# Searching among crystals of the NiAs type for a chosen longitudinal speed of sound

One at a time, 9 crystals of the NiAs type are examined with r2SCAN in the unnamed code to find a crystal whose longitudinal speed of sound comes to 5.59 km/s, within 0.09 km/s. Each candidate's volume per atom is known from earlier work of this kind and is shown in the following table.

```
candidate  volume per atom (Å³)
PdPb                      22.02
RhPb                      20.61
ZrTe                      24.12
ScSe                      20.65
NiGe                      13.76
ZrSe                      19.99
AuPb                      25.50
NiTe                      18.26
AlRh                      13.86
```

Earlier results for crystals of the NiAs type show that those with a larger volume per atom mostly have a lower longitudinal speed of sound, and this guides the choice among the candidates.

The first candidate is AuPb, whose longitudinal speed of sound comes out as 2.62 km/s. Since the value is too low, the next candidate should have a smaller volume per atom. AlRh, with 13.86 Å³, gives 6.09 km/s. With the value above the target, ZrSe is chosen for its larger volume per atom of 19.99 Å³. Its result is 5.57 km/s. This crystal is therefore the one sought, and the search ends here.